The search covers 10 crystals that contain aluminium. The goal is a formation energy of -0.71 eV/atom, within 0.10 eV/atom. One by one, candidates get a PBE calculation in Quantum ESPRESSO 7.5.

Earlier calculations supply one number per candidate: its mean nearest-neighbour distance. The table gives these numbers.

```
candidate            mean nearest-neighbour distance (Å)
Al2GaAs2P (Imm2)                                   2.418
AlGaN2O8 (C2)                                      1.456
NbAl12 (Im-3)                                      2.774
Sc2Al3GaIn2O12 (R3)                                1.952
Al3GaIn2N6 (P31m)                                  1.953
Mn2AlP2 (Cmmm)                                     2.414
AlIn3Sb3As (Pmmm)                                  2.870
Al2In4P3N3 (Cm)                                    2.143
AlGa2SbAs2 (Cm)                                    2.516
YScAl2O6 (P-3m1)                                   1.940
```

Earlier results give a useful hint, at least for crystals that contain aluminium. The mean nearest-neighbour distances and formation energies mostly move together. So a candidate with a larger mean nearest-neighbour distance likely has a higher formation energy.

For Mn2AlP2, the first candidate, the formation energy is -0.03 eV/atom. That is too high. So the next crystal should have a smaller mean nearest-neighbour distance. We pick Al2In4P3N3, with 2.143 Å. It gives -0.17 eV/atom. Too high. YScAl2O6 has a smaller mean nearest-neighbour distance, namely 1.940 Å, so it comes next. It gives -3.21 eV/atom. A linear estimate points to a mean nearest-neighbour distance near 2.107 Å. The nearest remaining candidate is Al3GaIn2N6, with 1.953 Å. Its result is -0.66 eV/atom. That is close enough to -0.71 eV/atom. The search among the crystals ends here.